**Which of the crystals that contain platinum has the effective electron mass we are after?**

In this exercise, we search 15 crystals that contain platinum for one with an effective electron mass of 1.32 mₑ, to within 0.04 mₑ. Each candidate is calculated separately with r2SCAN+D3(BJ) in the unnamed plane-wave code.

The table below lists the band gap for each candidate, taken from earlier calculations.

```json
[
  {"candidate": "HfPtSe4 (P2/m)", "band gap (eV)": 0.4},
  {"candidate": "Hf2AlPt2Sb (I-42d)", "band gap (eV)": 1.2},
  {"candidate": "PtS2 (CdI2 type)", "band gap (eV)": 0.8},
  {"candidate": "ZrPt3S8 (P-3m1)", "band gap (eV)": 1.0},
  {"candidate": "PtSnS4 (P3m1)", "band gap (eV)": 1.2},
  {"candidate": "PtSn3S8 (P-3m1)", "band gap (eV)": 1.6},
  {"candidate": "Pt3SnS8 (P-3m1)", "band gap (eV)": 1.0},
  {"candidate": "SrPtTeO6 (P312)", "band gap (eV)": 2.7},
  {"candidate": "PtH12C12N2Cl4 (P-1)", "band gap (eV)": 1.1},
  {"candidate": "PtSn2Se2S4 (C2/m)", "band gap (eV)": 0.8},
  {"candidate": "Zr3PtSe8 (P-3m1)", "band gap (eV)": 0.5},
  {"candidate": "Hf4PtSe8S2 (P3m1)", "band gap (eV)": 0.6},
  {"candidate": "PtSnS4 (P2/m)", "band gap (eV)": 1.2},
  {"candidate": "HfPtS4 (P2/m)", "band gap (eV)": 1.0},
  {"candidate": "Pt2Sn3S10 (C2/m)", "band gap (eV)": 1.6}
]
```

Earlier results for crystals that contain platinum show that those with a larger band gap mostly have a larger effective electron mass. We use this to guide the choice.

Starting with Zr3PtSe8, we get an effective electron mass of 0.44 mₑ.

Too low. Next is PtSnS4 (P3m1), whose band gap is larger, at 1.2 eV. Its result is 0.53 mₑ.

The result is below the target. We therefore pick a crystal with a larger band gap, PtSn3S8 (1.6 eV), and get 1.35 mₑ.

The result is within the tolerance, and this crystal is the one the search was after.